Tuning the band gap of Ba3ZrTi2O9 (P4mm) by strain along [100] under uniaxial stress

This search finds the strain along [100] under uniaxial stress for which Ba3ZrTi2O9 (P4mm) reaches a band gap of 1.828 eV, with a tolerance of 0.001 eV. Runs use PBEsol in VASP. The available settings are limited to -1.2, 0, +1.2 and +2.4 %. No other values can be run.

The first run, at 0 %, gives 1.825 eV. The result falls short of the target. A second run at -1.2 %, to find the direction, gives 1.828 eV. That meets the target within the tolerance. The search stops here after two runs.